Which biaxial strain in the (0001) plane gives the wanted density for ZrHfTiN3 (P3m1)

This search looks for the biaxial strain in the (0001) plane that gives ZrHfTiN3 (P3m1) a density of 9.012 g/cm³. The tolerance is 0.010 g/cm³. Each run uses PBEsol in VASP. Only 0, +0.75, +1.5 and +2.25 % can be used. Other settings are not available for runs.

The first run is at 0 %. It gives 9.176 g/cm³. The value so far is too high. It is known that stretching a crystal usually lowers its density. The next setting is therefore +0.75 %. It gives 9.097 g/cm³. A straight line through the last two runs reaches the target at about +1.56 %. The nearest available setting is +1.5 %. It gives 9.017 g/cm³. This is within the tolerance. The search ends.